Screening films that contain indium for a chosen value of the ionisation energy

Calculations with PBE in GPAW are used, one candidate at a time, to find which of 15 films that contain indium has an ionisation energy of 4.73 eV to within 0.04 eV. From earlier calculations, the mean nearest-neighbour distance is available for every candidate. These values appear in the table that follows.

```
candidate,crystal structure,film,mean nearest-neighbour distance (Å)
AlInO3(001),C2/m,5.9 Å,1.85
In5AsP4(100),Imm2,4.2 Å,2.52
GaIn2SbAs2(100),Imm2,8.8 Å,2.59
Ga4InAs5(100),Imm2,6.2 Å,2.51
AlInP2(11-20),R3m,4.1 Å,2.37
InCuSeS(11-20),R3m,8.0 Å,2.37
In3As2P(11-20),P3m1,6.5 Å,2.61
YInP2(11-20),R-3m,8.0 Å,2.62
Al2GaIn2As5(010),Cm,8.4 Å,2.51
AlIn2P3(11-20),P3m1,8.2 Å,2.45
InBP2(11-20),P3m1,7.3 Å,2.10
In3AsP2(100),I-4m2,6.4 Å,2.58
Al2InSb3(11-20),P3m1,9.0 Å,2.71
Ga2InAs3(100),I-4m2,8.3 Å,2.52
GaIn2Sb2As(11-20),P3m1,9.0 Å,2.67
```

Earlier results for films that contain indium show that those with a larger mean nearest-neighbour distance mostly have a lower ionisation energy. This guides the choice among the candidates.

With Al2GaIn2As5(010) as the first candidate, the result is 5.11 eV. The result is too high, so the next candidate should have a larger mean nearest-neighbour distance: GaIn2Sb2As(11-20), at 2.67 Å, which gives 4.70 eV. The tolerance is satisfied, which identifies this crystal as the one the search was looking for.